We want the biaxial strain in the (001) plane at which the volume per atom of Fe9CoPd2 (P4/mmm) comes to 11.98 Å³, give or take 0.01 Å³, and we are finding it with PBEsol in VASP 6.6.1. Runs are only possible at -0.75, 0, +0.75 and +1.5 %.

We started at -0.75 % and got 11.90 Å³. Our current value is too low, and stretching a crystal usually gives it more volume. That tells us which side to search, so the next setting was 0 %, giving 11.94 Å³. A linear estimate from the last two runs points to about +0.75 %. The nearest available setting is +0.75 %, and it gives 11.98 Å³. That result falls inside the tolerance, which completes the search.